We are given 9 crystals that contain aluminium and need one with an effective hole mass of 3.29 mₑ, to within 0.10 mₑ. Candidates are calculated one by one using LDA in SIESTA. All geometries come from an earlier relaxation with PBE.

For each candidate, the band gap from earlier calculations is listed here.

\begin{tabular}{lrr}
\hline
candidate & structure & band gap (eV) \\
\hline
Rb2Al2BiSbO7 & P3m1 & 3.14 \\
Al4Sb2AsP & P1 & 0.64 \\
TaNbAl2Pb4O12 & I4/mmm & 1.09 \\
Al2CdSe4 & spinel & 1.16 \\
Al4SiO8 & C2/m & 4.38 \\
Al5GaIn6As2P10 & P1 & 1.04 \\
AlInAsP & R3m & 1.01 \\
Al2AsP & R3m & 1.26 \\
GaAlAs2 & R3m & 0.55 \\
\hline
\end{tabular}

Among crystals that contain aluminium, earlier results show that the effective hole mass is mostly larger where the band gap is larger. This rule guides the search.

A first calculation on Al2CdSe4 returns 0.57 mₑ. To bring the value up, the next candidate has a larger band gap: Rb2Al2BiSbO7 (3.14 eV). It returns 1.71 mₑ. Too low, then. Next is Al4SiO8, whose band gap of 4.38 eV is larger, and it yields 7.37 mₑ. Here the search ends without a result. By the rule that guided it and the outcome of the three runs, the wanted band gap lies between 3.14 eV and 4.38 eV. Since none of the untried candidates falls in that interval, there is nothing left to compute. The closest value obtained was 1.71 mₑ, for Rb2Al2BiSbO7.